We set out to find which of 11 crystals of space group C2/m has a band gap of 4.6 eV, within 0.1 eV, calculating the band gap with PBE in CP2K 2026.2 for one candidate at a time. Before these calculations, the crystal structures had been relaxed with PBEsol. The mean atomic mass of every candidate is already known and is listed in the table below.

| candidate | mean atomic mass (u) |
|---|---|
| Na2AlCoO4 | 24 |
| Mn2PtIr | 124 |
| Al2Cu3 | 49 |
| In2NiCu | 88 |
| WGe2O5 | 51 |
| InSn | 117 |
| KCr3O8 | 27 |
| Al8TeSe3O8 | 35 |
| YGaO3 | 41 |
| YIn2Cu3O6 | 50 |
| Al2O3 | 20 |

The selection was guided by the trend seen earlier for crystals of space group C2/m, in which a higher mean atomic mass mostly comes with a smaller band gap. The first candidate was YGaO3, whose band gap came out as 2.9 eV. As that fell short of the target, Na2AlCoO4 followed, a crystal with a lower mean atomic mass (24 u), and it gave 1.3 eV. The value for Na2AlCoO4 went the wrong way, contrary to the rule we had assumed, so other influences besides the mean atomic mass must play a part. We kept searching. As that fell short of the target, Al2O3 followed, a crystal with a lower mean atomic mass (20 u), and it gave 4.6 eV. With this result the sought crystal had been found, and no further candidates were examined.